The aim is to find the biaxial strain in the (0001) plane at which the in-plane stress of GaIn3Se3S (P3m1) reaches 1.15 GPa, within 0.30 GPa. Calculations with PET-MAD-S 1.6+D3(BJ) in UPET are used to answer this. Runs can be performed at -3, -1.5, +1.5 and +3 %, and at no settings in between.

The search begins at +3 %, with a result of 2.52 GPa.

At this point the result is too high. It is known that more stretching needs more tensile stress. This points the search toward +1.5 %, where the value is 1.35 GPa. Since this falls within the tolerance, the search is finished.